Aim: among 8 crystals of space group Cm, find one with a minimum direct gap of 1.960 eV, within 0.060 eV. Candidates are calculated one by one with PBEsol in Quantum ESPRESSO. Each candidate's mean atomic mass is known beforehand. The values are as follows.

| candidate | mean atomic mass (u) |
|---|---|
| GaAlSb2 | 85.06 |
| ZnSnO3 | 46.42 |
| Al5InN6 | 27.81 |
| AlGa4InN6 | 42.06 |
| Al3Ga2AsP4 | 41.92 |
| MgZn3Hg2Te6 | 115.60 |
| YSc3Ga2N6 | 37.27 |
| Sc2Sn2Te4Se | 101.86 |

In earlier results for crystals of space group Cm, the minimum direct gap was mostly smaller where the mean atomic mass was higher. This rule, limited to crystals of space group Cm, informs the selection.

1. For Sc2Sn2Te4Se, the first candidate, the minimum direct gap is 0.693 eV.
2. Below the target, so the search moves to a lower mean atomic mass. AlGa4InN6, with 42.06 u, gives 1.398 eV.
3. Since the value is too low, Al5InN6 is chosen for its lower mean atomic mass of 27.81 u. Its result is 2.589 eV.
4. Joining the last two points with a straight line gives a mean atomic mass near 35.34 u. YSc3Ga2N6, with 37.27 u, is nearest among the rest and gives 1.958 eV.

This crystal is the one sought. The search is complete after four runs.